Screening crystals that contain aluminium for a target elastic constant C44

Among 11 crystals that contain aluminium, one with an elastic constant C44 of 92.94 GPa to within 3.00 GPa is sought. Candidates are calculated one after another, using PW91 in SIESTA 5.4.2. Earlier calculations give the following values of formation energy for the candidates.

| candidate | structure | formation energy (eV/atom) |
|---|---|---|
| AlIn2SbP2 | I-4m2 | -0.26 |
| LuZnAlPd | F-43m | -0.65 |
| AlInO3 | R-3c | -2.27 |
| Al2NiRu | P4/mmm | -0.71 |
| ScAlO3 | R3c | -3.33 |
| LiZnAlF6 | P312 | -3.14 |
| Al2NiRh | P4/mmm | -0.86 |
| Al3As2N | I-4m2 | -0.59 |
| AlInO3 | R3m | -2.29 |
| AlIn2SbAs2 | I-4m2 | -0.26 |
| Al3P2N | I-4m2 | -0.75 |

Among crystals that contain aluminium, a higher formation energy has in earlier results mostly gone with a lower elastic constant C44, and the choice is made accordingly.

1. For the first candidate, LuZnAlPd, the elastic constant C44 comes out as 38.49 GPa.
2. With the value too low, the next choice is AlInO3 (R3m), whose formation energy of -2.29 eV/atom is lower. The calculation gives 101.40 GPa.
3. Joining the two latest results by a straight line gives a formation energy of roughly -2.07 eV/atom for the target. Among those left, AlInO3 (R-3c), with -2.27 eV/atom, lies nearest. Its result is 91.98 GPa.

The value is within the tolerance of the target, so this is the crystal that was looked for, and three runs were needed.